### Sc4GaN5 (C2/m): finding the biaxial strain in the (100) plane that gives the wanted density

The question here is which biaxial strain in the (100) plane brings the density of Sc4GaN5 (C2/m) to 4.799 g/cm³, within 0.010 g/cm³. I ran PBE in VASP 6.6.1 to find it. The available runs cover -2, -1, 0, +1 and +2 % and nothing in between.

Starting at 0 %, I obtain 4.726 g/cm³.

With the value too low, I used what is known from physics: stretching a crystal usually lowers its density. That pointed me to -1 %, and the run gave 4.793 g/cm³. With 4.793 g/cm³ at -1 %, the target is met after two runs.